This section follows a search through 12 crystals that contain zirconium for a minimum direct gap of 3.3 eV, with a tolerance of 0.1 eV, where each candidate was calculated in turn with LDA in SIESTA. Known from earlier work, the volume per atom of each candidate appears in the table below.

\begin{tabular}{lrr}
\hline
candidate & structure & volume per atom (Å³) \\
\hline
ZrPtSe4 & P2\_1/m & 22.36 \\
Ba2ZrTiO6 & Amm2 & 13.51 \\
Zr3SiO8 & Amm2 & 10.39 \\
ZrTi2Pb3O9 & Cmmm & 12.58 \\
BaZr2SnO6 & P4/mmm & 14.12 \\
ZrSiGe2O8 & Pmmm & 9.84 \\
ZrCoSb & half-Heusler & 17.89 \\
Ba2ZrHfO6 & Fm-3m & 14.18 \\
ZrTiI2N2 & Pmm2 & 21.09 \\
ZrHf3Se3S5 & Pm & 21.45 \\
ZrHfS4 & P-4m2 & 19.47 \\
ZrSeS2 & Pm & 21.09 \\
\hline
\end{tabular}

Since earlier results for crystals that contain zirconium mostly pair a larger volume per atom with a smaller minimum direct gap, candidates were chosen with this in mind.

The first candidate is ZrHf3Se3S5, whose minimum direct gap comes out as 0.3 eV. As the result falls short of the target, Zr3SiO8, with a smaller volume per atom of 10.39 Å³, is calculated next and gives 3.4 eV. This crystal meets the target within the tolerance and ends the search.